Searching among boron vacancies for a chosen defect formation energy

The question is which of 8 boron vacancies has a defect formation energy within 0.1 eV of 3.8 eV. Calculations with SevenNet-l3i5 in SevenNet 0.13.0 are made for one candidate after another. The table below lists the maximum shift of a host atom for each candidate. The values come from earlier calculations.

| candidate | crystal structure | defect | max. shift of a host atom (Å) |
|---|---|---|---|
| KBe2BO3F2 | R32 | B vacancy, cell of 35 atoms | 0.3 |
| HfB2 | P6/mmm | B vacancy, cell of 23 atoms | 0.1 |
| MgScB4 | Pmmm | B vacancy (site 2 of 2), cell of 23 atoms | 0.2 |
| B6P | R-3m | B vacancy (next to 5 B and 1 P), cell of 27 atoms | 0.1 |
| EuB6 | Pm-3m | B vacancy, cell of 27 atoms | 0.1 |
| MoB2 | R-3m | B vacancy (site 1 of 2), cell of 23 atoms | 0.1 |
| CeB6 | Pm-3m | B vacancy, cell of 27 atoms | 0.0 |
| TiTaB4 | P6/mmm | B vacancy, cell of 23 atoms | 0.0 |

The choice of candidates rests on earlier results for boron vacancies. In these, the defect formation energy is mostly higher where the maximum shift of a host atom is larger.

The B vacancy in MoB2 is calculated first. The result is 1.2 eV. Being below the target, this calls for a candidate with a larger maximum shift of a host atom. The B vacancy in MgScB4, at 0.2 Å, gives 2.1 eV. Since the result is too low, the B vacancy in KBe2BO3F2 is chosen next for its larger maximum shift of a host atom of 0.3 Å. It yields 11.1 eV. The search closes here without a result. The rule that guided it, applied to the values obtained, calls for a maximum shift of a host atom from 0.2 Å to 0.3 Å. No untried candidate lies in that range. Of the crystals computed, the B vacancy in MgScB4 came closest, with 2.1 eV.